For Cr2Al (I4/mmm), the task is to find the strain along [100] under uniaxial stress at which the mean nearest-neighbour distance equals 2.435 Å to within 0.001 Å. The runs below are PET-MAD-S 1.6 calculations done in UPET. The runs can only be made at the following settings: -2, -1, 0, +1 and +2 %.

At 0 %, the first run gives a value of 2.444 Å. To correct a value that is too high, we use the fact that stretching a crystal usually moves its atoms apart. This leads to -2 %, and the run gives 2.435 Å. This is within the tolerance. The search ends at -2 %, with a value of 2.435 Å.